The task is to locate the thickness of a hydrogen-capped film with (10-10) faces for which the band gap of Si (P6_3/mmc) equals 1.053 eV, with a tolerance of 0.020 eV. All runs use revTPSS in VASP. For the relaxation of the structures, which was done first, PBEsol was used. Calculations are available only at 6.6, 10, 13.3 and 16.6 Å, so the question can be answered only for these settings.

The first run, at 16.6 Å, gives 0.581 eV.

Because the opening run at the extreme end of the range already produced a value below the target, the search could move in one direction only. At 10 Å the result was 0.795 eV.

Further along in the same direction, at 6.6 Å, the calculation gives 1.066 eV, as the previous step was too short.

The result is close enough to the target value of 1.053 eV, so the search ends after three runs.